We are looking among 10 crystals that contain aluminium for one with a volume per atom of 16.2 Å³, to within 0.5 Å³. Each candidate is calculated separately with PET-MAD-S 1.6 in UPET. Below is the mean atomic mass of each candidate, known before the search starts.

\begin{tabular}{lrr}
\hline
candidate & structure & mean atomic mass (u) \\
\hline
AlInCu2O4 & C2/m & 41.61 \\
Al3B2As3P2 & R3m & 38.93 \\
Al5PC3 & P6\_3mc & 22.44 \\
Al6GaSbAs6 & Cm & 57.35 \\
YSc3Al2N6 & Pm & 30.15 \\
Al2In & CdI2 type & 56.26 \\
AlGaIn2Sb4 & P3m1 & 101.67 \\
Al5GaIn2N8 & P3m1 & 34.15 \\
TiAl5 & P-3m1 & 30.46 \\
AlGa2Sb2As & I-4m2 & 80.81 \\
\hline
\end{tabular}

Earlier results tell us that for crystals that contain aluminium, the volume per atom is mostly larger when the mean atomic mass is higher. That guides the choice here. First up is Al2In, with a result of 19.2 Å³. The result is above the target. We move to a lower mean atomic mass and pick Al3B2As3P2 (38.93 u), which gives 18.2 Å³. To bring the value down we choose a lower mean atomic mass: TiAl5 has 30.46 u and gives 16.2 Å³. That is within the tolerance, so this is the crystal we were looking for.